Which of 12 crystals of space group R3m has a mean nearest-neighbour distance of 1.93 Å, within 0.03 Å? We answer this by calculating one candidate at a time with PBE in CP2K. The table below lists the mean atomic mass of each candidate, which is already known.

```
candidate,mean atomic mass (u)
CaZn3O4,38
Sb3As5,92
In2PN,69
V2CoNiSi8,37
ZrNbSiN,57
Ag3Au3Sn2,144
Ta3VMoC5,75
SiGe7Sn2,77
Mg2HfTiO6,37
NaNbO3,33
Si3Ge2C5,29
Nb4C3,58
```

To guide the choice, we rely on a trend seen in earlier results for crystals of space group R3m: where the mean atomic mass is higher, the mean nearest-neighbour distance is mostly larger as well.

1. Run 1: Ta3VMoC5, which gives 2.19 Å.
2. The result is above the target. We therefore choose a candidate with a lower mean atomic mass, namely CaZn3O4 (38 u), and obtain 2.02 Å.
3. We are above the target and go to a lower mean atomic mass: the calculation for Si3Ge2C5, with a mean atomic mass of 29 u, yields 1.92 Å.

That meets the target of 1.93 Å, so the search stops with this crystal.